We look for a crystal with a density of 5.742 g/cm³, within 0.080 g/cm³, among 10 crystals that contain selenium. Each candidate is calculated separately with Stillinger-Weber, using LAMMPS 22 Jul 2025.

The mean atomic mass is already known for each candidate and is listed in the following table.

| candidate | mean atomic mass (u) |
|---|---|
| Cd6Te2SeS3 (Cm) | 92.07 |
| Cd2SeS (I-42d) | 83.96 |
| Cd6Te4SeS (Cm) | 107.99 |
| ZnHg3Se2S2 (Pmm2) | 111.15 |
| Zn2Hg3Te4Se (R3m) | 132.19 |
| Zn3HgSe4 (R3m) | 89.08 |
| Cd6Te5Se (Cm) | 115.95 |
| Zn3Cd3Te4SeS (Pm) | 96.23 |
| ZnCd2SeS2 (P3m1) | 72.22 |
| Zn2Cd5Se6S (R3m) | 85.62 |

In earlier results for crystals that contain selenium, candidates with a higher mean atomic mass have mostly had a higher density. This is used here to narrow the choice.

The first candidate is Cd2SeS, and its density comes out as 5.317 g/cm³. As the result falls short of the target, we turn to a crystal with a higher mean atomic mass, namely Cd6Te2SeS3 (92.07 u), which yields 5.436 g/cm³. Joining the last two results with a straight line points to a mean atomic mass of about 112.92 u. Among those still untried, ZnHg3Se2S2 (111.15 u) is nearest, and its result is 7.327 g/cm³. A straight line through the last two results puts the target at a mean atomic mass of about 95.16 u. Of the crystals left, Zn3Cd3Te4SeS comes nearest (96.23 u), and it gives 5.623 g/cm³. The value is below the target. The next candidate therefore has a higher mean atomic mass: Cd6Te4SeS, at 107.99 u, gives 5.744 g/cm³. The result falls within the tolerance, so this crystal is the one sought, found after five runs.